The search concerns which of 8 crystals of space group I4_1/amd has a density of 11.3 g/cm³ to within 0.3 g/cm³. Candidates are evaluated one by one using PBEsol in VASP. The table below lists the previously known mean atomic mass of each candidate.

\begin{tabular}{lr}
\hline
candidate & mean atomic mass (u) \\
\hline
PbO2 & 79.7 \\
Re & 186.2 \\
YPO4 & 30.6 \\
Nb & 92.9 \\
Zr & 91.2 \\
C & 12.0 \\
SnSe2 & 92.2 \\
Zn & 65.4 \\
\hline
\end{tabular}

In previous results for crystals of space group I4_1/amd, the mean atomic mass and the density tend to rise together, so a higher mean atomic mass is taken to indicate a higher density when candidates are selected.

The search begins with C, for which a density of 3.6 g/cm³ is calculated.

As the result is too low, Zr is calculated next, its mean atomic mass of 91.2 u being higher. It yields 6.7 g/cm³.

The value falls short of the target, so a candidate with a higher mean atomic mass is chosen. For Nb (92.9 u), 8.4 g/cm³ is obtained.

The result lies below the target, and the next candidate is therefore Re, whose mean atomic mass is higher at 186.2 u. A value of 19.4 g/cm³ is obtained.

The search was concluded without a match. Based on the results obtained and the selection rule applied, the sought crystal is expected to have a mean atomic mass between 92.9 u and 186.2 u, but no untried candidate falls within this interval. The closest result, 8.4 g/cm³, was obtained for Nb.